### Search over share of Y replaced by Zr for a chosen elastic constant C11 in YB2 (P6/mmm)

The question is which share of Y replaced by Zr gives YB2 (P6/mmm) an elastic constant C11 of 414 GPa, within 10 GPa. It is answered by calculations with PBEsol, carried out in VASP. Calculations are available only at the following settings: 0, 25, 75 and 100 %.

The first run, at 75 %, gives 540 GPa. The value is too high. As a single run gives no direction, a second is made at 0 %, giving 381 GPa. The last two runs, joined by a straight line, point to about 16 %. The nearest setting that can be used is 25 %, giving 420 GPa. This is within the tolerance, and the search ends after three runs.